The search covers 11 crystals of space group Pmm2 that contain phosphorus, looking for a Young's modulus of 109 GPa give or take 10 GPa. Each candidate is calculated in turn, with PBEsol in the unnamed code.

Earlier calculations give the mean nearest-neighbour distance of each candidate, as listed below.

```
candidate     mean nearest-neighbour distance (Å)
Al3SbAsP                                   2.4392
Al6Sb5P                                    2.5668
Al2In2SbAsP2                               2.4855
In6Sb3AsP2                                 2.6749
Ga6Sb5P                                    2.5492
Al5InP6                                    2.3781
AlGaPN                                     2.0635
TaWMo2P4                                   2.4501
AlGa3SbP3                                  2.3930
In3As2P                                    2.5871
Ta2WMoP4                                   2.4712
```

Among crystals of space group Pmm2 that contain phosphorus, a larger mean nearest-neighbour distance has mostly gone with a lower Young's modulus in earlier results. The search uses this as a guide, within crystals of space group Pmm2 that contain phosphorus. In6Sb3AsP2 is calculated first and gives 62 GPa. Below the target, so the search moves to a smaller mean nearest-neighbour distance. In3As2P, with 2.5871 Å, gives 72 GPa. Since the value is too low, Ga6Sb5P is chosen for its smaller mean nearest-neighbour distance of 2.5492 Å. Its result is 81 GPa. Linear estimate from the last two results: a mean nearest-neighbour distance of about 2.4313 Å. The closest remaining candidate is Al3SbAsP, at 2.4392 Å. It gives 94 GPa. A straight line through the last two results puts the target at a mean nearest-neighbour distance of about 2.3123 Å. Of those left, Al5InP6 comes nearest (2.3781 Å) and gives 110 GPa. This is the crystal in question, and the search ends.